On the choice of biaxial strain in the (001) plane that gives ZrHfNb2O8 (P-4m2) a desired in-plane stress

This section follows a search for the biaxial strain in the (001) plane that gives ZrHfNb2O8 (P-4m2) an in-plane stress of -7.6 GPa, within 2.0 GPa, the in-plane stress being calculated with PBE in VASP 6.6.1. The search is confined to the settings -3, -1.5, +1.5 and +3 %, since these are the only ones at which a run can be made.

The first run, at -3 %, gives -18.0 GPa. It is known that more stretching needs more tensile stress. With the current value too low, this fixes the side on which the search must continue, and the run with +1.5 % returned 8.1 GPa. On a linear estimate based on the last two runs the target lies at roughly -1.2 %. Of the settings available, -1.5 % comes closest, and there the result is -8.7 GPa. The value is within the tolerance, so the search stops at this point.